## Screening of crystals of space group P-42_1m by minimum direct gap

The question addressed was which of 9 crystals of space group P-42_1m would have a minimum direct gap of 1.365 eV with a tolerance of 0.090 eV. Calculations with PBE in CP2K 2026.2 were performed on one candidate at a time. Before these calculations, the structures were relaxed with PBEsol. The candidates are listed below together with their mean atomic mass, which was known in advance.

| candidate | mean atomic mass (u) |
|---|---|
| YAgTe2 | 112.99 |
| AlAsO4 | 27.65 |
| SiGeO4 | 27.45 |
| SnSiO4 | 35.13 |
| HfTiO4 | 48.39 |
| BaS3 | 58.38 |
| AlPO4 | 20.33 |
| AlSbO4 | 35.46 |
| Y2Si3N4O3 | 30.51 |

Among crystals of space group P-42_1m, a higher mean atomic mass had been found mostly to go with a smaller minimum direct gap in earlier results. The search made use of this trend.

The first calculation, for AlSbO4, yielded 2.324 eV. To lower the result, a candidate with a higher mean atomic mass was selected, namely BaS3 (58.38 u). It gave 1.398 eV. The crystal was therefore the one sought, and the search concluded.